## Setting the pressure to match a wanted lattice parameter c for GaN (wurtzite)

We want to find the pressure at which GaN (wurtzite) has a lattice parameter c of 5.2355 Å, give or take 0.0030 Å. The runs use MACE-MPA-0 in MACE 0.3.16. The settings available for a run are 0, 1.5, 3, 4.5 and 6 GPa, and nothing in between.

The first run, at 0 GPa, gives 5.2504 Å. The result so far is too high. Since pressure usually shortens the lattice parameters, the next run moves to 3 GPa, which gives 5.2173 Å.

A linear estimate from the last two runs suggests 1.4 GPa. The nearest setting on offer is 1.5 GPa, and it gives 5.2335 Å. That is close enough to 5.2355 Å, and the search ends after three runs.